The question was which of 12 crystals that contain titanium has an elastic constant C11 of 253.0 GPa, within 10.0 GPa. The elastic constant C11 had to be calculated with PBEsol in the unnamed code for one candidate at a time. The following table gives the formation energy of the candidates, taken from earlier calculations.

| candidate | structure | formation energy (eV/atom) |
|---|---|---|
| TiAlMo2 | P4/mmm | -0.10 |
| Ti3Al2Mo3 | R32 | -0.27 |
| TiAlMo2C2 | P6_3/mmc | -0.54 |
| Ti2AlCuO6 | R3 | -2.63 |
| Ti2AlN | P6_3/mmc | -1.29 |
| HfTi2N2O | I4mm | -2.07 |
| ZrTiCo2Bi2 | P-4m2 | -0.41 |
| TiNb2Ru3 | P-3m1 | -0.35 |
| KTi2PC | P4mm | -0.44 |
| TiAlCu2 | P4mm | -0.21 |
| Sr2Ti2O5 | P4/mmm | -3.01 |
| TiTaCN | P-6m2 | -0.85 |

To choose the next candidate, I relied on earlier results for crystals that contain titanium: those with a higher formation energy mostly show a lower elastic constant C11.

Starting with TiAlCu2, I obtained an elastic constant C11 of 166.8 GPa. To bring the value up, the next crystal needed a lower formation energy. I took TiTaCN, with -0.85 eV/atom, and the result was 524.4 GPa. A linear estimate from the last two results gives a formation energy of about -0.36 eV/atom. The closest remaining candidate is TiNb2Ru3, with -0.35 eV/atom, which gave 321.0 GPa. As the value was too high, I moved to Ti3Al2Mo3, whose formation energy of -0.27 eV/atom is higher. It gave 247.4 GPa. That result identifies the crystal I was looking for, and no further candidates were examined.